We want the share of Be replaced by Ga at which TiBe (CsCl type) has a density of 6.4 g/cm³, to within 0.1 g/cm³, and we find it with PBEsol calculations in GPAW. Runs are possible at 0, 33.3, 66.7 and 100 %, and at no other settings.

A first calculation at 33.3 % yields 4.8 g/cm³.

Since the result falls short and one run says nothing about the direction, we try 100 %, which gives 6.4 g/cm³.

With this result inside the tolerance, the search is complete after two runs.